Here we search for the pressure that brings the lattice parameter a of ScTaO4 (P-4m2) to 3.4675 Å within 0.0020 Å, using PBEsol in Quantum ESPRESSO. Only 0, 3, 6 and 9 GPa can be chosen as settings for a run.

We begin with 0 GPa, which gives 3.4816 Å. The value so far is too high. Since pressure usually shortens the lattice parameters, the next run uses 6 GPa, which gives 3.4570 Å.

The linear estimate from the two latest results is about 3.4 GPa. The closest setting to that is 3 GPa, which gives 3.4689 Å. Since this lies within the tolerance, we stop here.